## A crystal with a chosen change in volume per atom among point defects in crystals that contain titanium

Among 9 point defects in crystals that contain titanium, one with a change in volume per atom of 0.967 % is sought. The tolerance is 0.070 %. Candidates are calculated one after the other with HSE12s in the unnamed code.

For each candidate, the distance to the site's neighbours is known from previous calculations. The table collects these values.

```
candidate   crystal structure                      defect  mean distance to neighbours (Å)
Ba3TiTa2O9              P-3m1  Cl-doped, cell of 45 atoms                            2.390
Ti2Pd                  I4/mmm  Hf-doped, cell of 27 atoms                            2.975
TiAlCu2               Heusler  Hf-doped, cell of 32 atoms                            2.681
TiN                 rock salt  Ba-doped, cell of 54 atoms                            2.390
TiS                   WC type  Sn-doped, cell of 36 atoms                            2.622
LaTiO3                   Pnma                     8.33% F                            2.176
Ti4Co7Ge6               Im-3m                    8.33% Sb                            2.485
Ti2GaC               P6_3/mmc  Sn-doped, cell of 32 atoms                            2.965
Ti2InN               P6_3/mmc  Sn-doped, cell of 32 atoms                            2.993
```

Among point defects in crystals that contain titanium, a larger distance to the site's neighbours mostly goes with a smaller change in volume per atom. Earlier results show this. The choice of candidate follows from it.

1. First candidate: LaTiO3 with 8.33% F. The calculation gives 2.163 %.
2. The result is too high. Next comes Ti4Co7Ge6 with 8.33% Sb, with a larger distance to the site's neighbours of 2.485 Å. Its value is 1.990 %.
3. This lies above the target. The search moves to a larger distance to the site's neighbours. The candidate is Hf-doped TiAlCu2 (2.681 Å), and it gives 1.328 %.
4. That is too high. The next candidate has a larger distance to the site's neighbours. It is Sn-doped Ti2GaC, with a distance to the site's neighbours of 2.965 Å. It gives 0.921 %.

That is the crystal looked for. No further candidates are needed.